The search concerns which of 11 point defects in crystals that contain boron has a defect formation energy of 2.16 eV to within 0.20 eV. Candidates are evaluated one by one using rev-vdW-DF2 in VASP.

Values of the outward shift of the neighbours from earlier calculations are given below for all candidates.

| candidate | crystal structure | defect | mean outward shift of neighbours (Å) |
|---|---|---|---|
| BP | P-6m2 | B-on-P antisite (site 2 of 2), cell of 36 atoms | -0.123 |
| GaBSbN | R3m | B-on-Ga antisite, cell of 28 atoms | -0.413 |
| BPS4 | I222 | P vacancy, +2.4% biaxial strain in the (001) plane, cell of 35 atoms | -0.390 |
| AlB3N4 | Pm | N vacancy (site 1 of 4), cell of 31 atoms | 0.124 |
| BN | R3m | N vacancy, cell of 31 atoms | -0.099 |
| GaBS2 | P-6m2 | Ga vacancy, cell of 31 atoms | 0.135 |
| BSbN2 | P-3m1 | B vacancy, cell of 31 atoms | 0.350 |
| ScB7N8 | Cm | N vacancy (site 5 of 8), cell of 47 atoms | 0.023 |
| AlBN2 | Cm | B-on-Al antisite, cell of 32 atoms | -0.208 |
| NbBSe | R-3m | B vacancy, cell of 23 atoms | 0.032 |
| AlB2N3 | Cm | B vacancy, cell of 35 atoms | 0.218 |

In previous results for point defects in crystals that contain boron, the outward shift of the neighbours and the defect formation energy tend to rise together, so a larger outward shift of the neighbours is taken to indicate a higher defect formation energy when candidates are selected. The N vacancy in ScB7N8 is calculated first and gives 5.49 eV. As the result is too high, the P vacancy in BPS4 is calculated next, its outward shift of the neighbours of -0.390 Å being smaller. It yields 2.72 eV. A smaller outward shift of the neighbours is sought next because the value is too high, and the B-on-Ga antisite in GaBSbN, with an outward shift of the neighbours of -0.413 Å, gives 2.08 eV. The B-on-Ga antisite in GaBSbN gives 2.08 eV and thus meets the target, so no further candidates are calculated after three runs.